The search is for a crystal among 13 films that contain iron whose net spin moment per atom is 2.12 μB within 0.07 μB. Calculations with r2SCAN in the unnamed code are done for one candidate at a time. The crystal structures had been relaxed beforehand with PBE, a different method from the one used here.

For each candidate, density of states near the Fermi level is already known from earlier calculations and is listed here:

```json
[
  {"candidate": "ScTaFeCo(110)", "crystal structure": "P4mm", "film": "8.7 Å", "DOS within 0.2 eV of the Fermi level (states/eV per atom)": 0.66},
  {"candidate": "Mn2Fe3B5(010)", "crystal structure": "–", "film": "7 Å, Mn at the surface", "DOS within 0.2 eV of the Fermi level (states/eV per atom)": 0.43},
  {"candidate": "FeMoAs2(100)", "crystal structure": "Pmn2_1", "film": "10.0 Å", "DOS within 0.2 eV of the Fermi level (states/eV per atom)": 0.53},
  {"candidate": "Fe2TeO6(001)", "crystal structure": "P4_2/mnm", "film": "17.9 Å", "DOS within 0.2 eV of the Fermi level (states/eV per atom)": 0.31},
  {"candidate": "Fe7Co2C3(100)", "crystal structure": "–", "film": "8 Å, Co at the surface", "DOS within 0.2 eV of the Fermi level (states/eV per atom)": 0.59},
  {"candidate": "TiFeB2(100)", "crystal structure": "Pmn2_1", "film": "7.5 Å", "DOS within 0.2 eV of the Fermi level (states/eV per atom)": 0.50},
  {"candidate": "GaFe3(111)", "crystal structure": "Cu3Au type", "film": "8.4 Å", "DOS within 0.2 eV of the Fermi level (states/eV per atom)": 0.69},
  {"candidate": "Fe2CoNi(100)", "crystal structure": "Imm2", "film": "7.4 Å", "DOS within 0.2 eV of the Fermi level (states/eV per atom)": 0.87},
  {"candidate": "FeSb2(001)", "crystal structure": "–", "film": "8 Å, Fe at the surface", "DOS within 0.2 eV of the Fermi level (states/eV per atom)": 0.46},
  {"candidate": "Mn2Fe5Ni7(001)", "crystal structure": "–", "film": "9 Å, Mn at the surface", "DOS within 0.2 eV of the Fermi level (states/eV per atom)": 0.82},
  {"candidate": "Fe2CoPt(010)", "crystal structure": "Immm", "film": "8.5 Å", "DOS within 0.2 eV of the Fermi level (states/eV per atom)": 0.70},
  {"candidate": "FeNi(101)", "crystal structure": "P4/mmm", "film": "8.2 Å", "DOS within 0.2 eV of the Fermi level (states/eV per atom)": 0.74},
  {"candidate": "MnFe6(001)", "crystal structure": "C2/m", "film": "11.3 Å", "DOS within 0.2 eV of the Fermi level (states/eV per atom)": 0.78}
]
```

Since earlier results for films that contain iron show that a larger net spin moment per atom is mostly found together with a higher density of states near the Fermi level, the candidates were chosen accordingly.

The search begins with ScTaFeCo(110). Its net spin moment per atom comes out as 0.33 μB. As the result is below the target, Fe2CoNi(100) was chosen next for its higher density of states near the Fermi level (0.87 states/eV per atom). This gives 2.10 μB. This crystal is thus the one that was sought, found after two runs.